This part concerns ScAs (rock salt). Using r2SCAN calculations in the unnamed plane-wave code, I search for the biaxial strain in the (001) plane at which its basal-plane product of resistivity and mean free path is 51.3 ×10⁻¹⁶ Ω m², give or take 0.6 ×10⁻¹⁶ Ω m². For this question I am limited to the settings -2, -1, +1 and +2 %, and I cannot place runs between them.

I started at −2 %, which gives 47.8 ×10⁻¹⁶ Ω m². First run: extreme setting, value too low. Remaining settings lie on one side. Run at −1 % gives 51.3 ×10⁻¹⁶ Ω m². With that, the target of 51.3 ×10⁻¹⁶ Ω m² is met within the tolerance, after two runs in total.